Using rSCAN in GPAW, we calculate the density of states near the Fermi level of 14 crystals that contain platinum one by one until a value of 1.153 states/eV per atom, within 0.050 states/eV per atom, is found. The geometries entering these calculations come from an earlier relaxation with r2SCAN.

As a guide, the following table lists the known mean atomic mass of each candidate.

```
candidate	mean atomic mass (u)
Pt3Ru (Cu3Au type)	171.58
Pt3Rh (Cmmm)	172.04
Al4CuPt (I422)	61.09
PtO2 (fluorite)	75.69
NbPt (CsCl type)	143.99
PdPt3Si3Ge (Pm)	106.07
Pt2SiGe (Pmn2_1)	122.72
PtGe2 (I4/mmm)	113.45
PtGe2 (Pnnm)	113.45
PtRuW2 (Pmm2)	165.96
CoNiPt2Si2 (R3m)	93.99
ZrTaZnPt (P4mm)	133.16
NbPt (Pmma)	143.99
Al3PtRu2 (P4/mmm)	79.69
```

Earlier results for crystals that contain platinum show that those with a higher mean atomic mass mostly have a higher density of states near the Fermi level. We use this to guide the choice among the candidates. For Al4CuPt, the first candidate, the calculation yields 0.360 states/eV per atom. This is too low, so the next candidate should have a higher mean atomic mass. We take PtGe2 (I4/mmm), with a mean atomic mass of 113.45 u, and obtain 0.482 states/eV per atom. Too low. Following the rule of thumb, we move to a higher mean atomic mass and calculate PtRuW2 (165.96 u), which gives 0.747 states/eV per atom. We are below the target, so a crystal with a higher mean atomic mass comes next. For Pt3Rh, with 172.04 u, the value is 1.791 states/eV per atom. The result lies above the target, and we therefore turn to a crystal with a lower mean atomic mass: Pt3Ru, whose mean atomic mass is 171.58 u. It gives 1.474 states/eV per atom. The search ends here without a match. Taken together, the results so far and the rule that guided the search place the wanted crystal at a mean atomic mass between 165.96 u and 171.58 u. However, none of the candidates still untried falls in that interval. The nearest result came from Pt3Ru, with 1.474 states/eV per atom.